Which of 8 crystals of space group P3m1 that contain sulfur has an effective hole mass of 0.539 mₑ, within 0.007 mₑ? Effective hole mass is calculated for one candidate at a time with LDA (VWN) in FLEUR. The calculations use structures previously relaxed with PBEsol. Earlier calculations give the following minimum direct gap for each candidate.

| candidate | minimum direct gap (eV) |
|---|---|
| BeCd2S3 | 1.38 |
| Al2CS | 2.24 |
| Mg3Se2S | 2.45 |
| Zn5HgS6 | 0.83 |
| MgCd2S3 | 1.37 |
| Zn5PbS6 | 1.09 |
| ZnBeS2 | 3.05 |
| ZnCd2S3 | 1.01 |

Trend used for selection, valid for crystals of space group P3m1 that contain sulfur: a larger minimum direct gap usually goes with a larger effective hole mass, according to earlier results.

First calculated: Mg3Se2S, with an effective hole mass of 0.560 mₑ. Since the value is above the target, Al2CS is chosen for its smaller minimum direct gap (2.24 eV). Result: 0.539 mₑ. This crystal is the one that was looked for.